# Finding a target minimum direct gap among crystals of space group R3

Which of 12 crystals of space group R3 has a minimum direct gap of 1.6 eV, within 0.2 eV? We calculate the minimum direct gap one candidate at a time with HSE06 in VASP 6.6.1. We take the crystal structures from an earlier relaxation with PBEsol. Each candidate comes with a known mean atomic mass, listed below.

```
candidate    mean atomic mass (u)
ScAlIn2O6                   39.76
KLiTaNbO6                   41.59
Y3ScO6                      40.77
Sc3AlO6                     25.78
LaSc2InO6                   43.96
Na2VBiO6                    40.19
LiTa2HO6                    46.58
AlIn3O6                     46.74
Na2BiSbO6                   47.27
Li2TiMoO6                   25.37
Al4GaIn3O12                 35.70
Cd2GePbO6                   60.06
```

Among crystals of space group R3, a higher mean atomic mass mostly goes with a smaller minimum direct gap, according to earlier results. This guides our choice of candidates.

First we compute LaSc2InO6 and find a minimum direct gap of 4.8 eV. We need a higher mean atomic mass and take Cd2GePbO6, with 60.06 u. It returns 1.3 eV. Since the value is too low, we choose AlIn3O6, with a lower mean atomic mass of 46.74 u, and obtain 3.5 eV. That is too high, so we take a crystal with a higher mean atomic mass: Na2BiSbO6, with 47.27 u. It gives 1.7 eV. With this the target 1.6 eV is reached, and this crystal is our answer. The search uses four runs.